Co2CuAg (Cm): the share of Co replaced by Rh that gives the wanted volume per atom

The share of Co replaced by Rh at which the volume per atom of Co2CuAg (Cm) reaches 13.929 Å³, within 0.080 Å³, is sought by calculations with PBEsol in the unnamed plane-wave code. Calculations are available for 0, 25, 50, 75 and 100 % only.

Starting at 75 %, a value of 13.517 Å³ is obtained. Too low a value is obtained, so a second run is made at 25 % to establish the direction. The result is 12.740 Å³.

The direction was wrong, so the setting is changed to 100 %, on the opposite side. At 100 %, 13.887 Å³ is obtained. The target is thus met within the tolerance after three runs.